The question is at which share of Ga replaced by B the density of GaP (wurtzite) reaches 3.932 g/cm³, within 0.030 g/cm³. I answer it with PBEsol calculations in the unnamed code. Only the following settings can be run: 0, 33.3, 50, 83.3 and 100 %.

The first run, at 0 %, gives 4.161 g/cm³. The first run was at the end of the setting range, and its value was too high. With only one direction left, I moved to 33.3 %, which gave 4.017 g/cm³. From the last two runs, a linear estimate points to about 53 %, so I chose 50 % as the nearest available setting. It gives 3.862 g/cm³. No setting meets the target. The target of 3.932 g/cm³ lies between the results for 33.3 % and 50 %, which are neighbours, but neither is within tolerance. The closest is 50 % with 3.862 g/cm³. A straight line between the two results reaches 3.932 g/cm³ at about 42 %.